### Reaching a target mean nearest-neighbour distance in AlGa3O6 (R3) by varying the biaxial strain in the (0001) plane

Which biaxial strain in the (0001) plane gives AlGa3O6 (R3) a mean nearest-neighbour distance of 1.884 Å, within 0.002 Å? We find out by calculation with LDA in CP2K. Only the settings -1, 0, +1 and +2 % are open to us.

The starting point is 0 %. There the value is 1.896 Å.

So far the value is too high. We know that stretching a crystal usually moves its atoms apart. The search therefore moves to −1 %. The result is 1.885 Å. That result is close enough to the target of 1.884 Å. The search stops here.